## Search of crystals that contain tantalum for a set value of elastic constant C44

An elastic constant C44 of 36.31 GPa, to within 5.00 GPa, is sought among 9 crystals that contain tantalum. Each candidate in turn is calculated with PET-OMat-S in UPET 0.3.1.

The table below gives the formation energy of each candidate, taken from earlier calculations.

```
candidate            formation energy (eV/atom)
TiTaCuRu (P4mm)                          −0.257
TaAl10Co (R-3)                           −0.134
Ta2WN3 (P-6m2)                           −0.862
Ti2TaRu4Mo (P4/mmm)                      −0.350
TaRh (P4/nmm)                            −0.421
TaSbS8 (P422)                            −0.234
Ta4VN5 (P-6m2)                           −1.172
TiTa2CrN4 (P3m1)                         −0.858
TaSi2Ge2C (P3m1)                          0.303
```

Previous work on crystals that contain tantalum shows that a higher formation energy usually goes with a lower elastic constant C44. Within crystals that contain tantalum, this serves as a guide when choosing which candidate to calculate.

The first calculation, for TaAl10Co, yields 58.81 GPa. The result is above the target, which points to a crystal with a higher formation energy. TaSi2Ge2C, whose formation energy is 0.303 eV/atom, gives 36.11 GPa. The crystal sought has therefore been found, after two runs.